**Which of the crystals of space group P-3m1 has the wanted density?**

Which of these 15 crystals of space group P-3m1 has a density of 8.058 g/cm³, within 0.300 g/cm³? To answer that, the candidates were calculated one at a time with SevenNet-0 in SevenNet.

Before starting, we already had the mean atomic mass for all candidates, given in the following table.

\begin{tabular}{lr}
\hline
candidate & mean atomic mass (u) \\
\hline
Cu2Pt3 & 142.5 \\
Sr2ZrGeS6 & 53.1 \\
Al6Co2Ni & 37.6 \\
ZrTi2N3 & 38.2 \\
Ti4Ru2CN & 52.5 \\
La2NbCrGe6 & 85.9 \\
Ca2PbBr6 & 85.2 \\
FeNi3Si2 & 48.0 \\
Zr2HfCN2 & 66.8 \\
MgCu2SiO4 & 30.4 \\
HfNbIn2Si2 & 92.9 \\
NiRu2 & 86.9 \\
Mg3As2 & 44.6 \\
Sc3C2F & 29.6 \\
HfCu2P2 & 73.5 \\
\hline
\end{tabular}

Among crystals of space group P-3m1, a higher mean atomic mass has mostly gone with a higher density in earlier results. I used that to guide the choice.

For the first run I took FeNi3Si2, and the result is 7.351 g/cm³.

Since the value falls short, the next candidate is Sr2ZrGeS6, whose mean atomic mass of 53.1 u is higher. The result is 3.650 g/cm³.

This time the rule of thumb failed: Sr2ZrGeS6 ended up further from the target. Clearly there is more to it than the mean atomic mass, but the search continues. Since the value falls short, the next candidate is HfNbIn2Si2, whose mean atomic mass of 92.9 u is higher. The result is 8.115 g/cm³.

This crystal is the answer, since its result is within the tolerance of the target.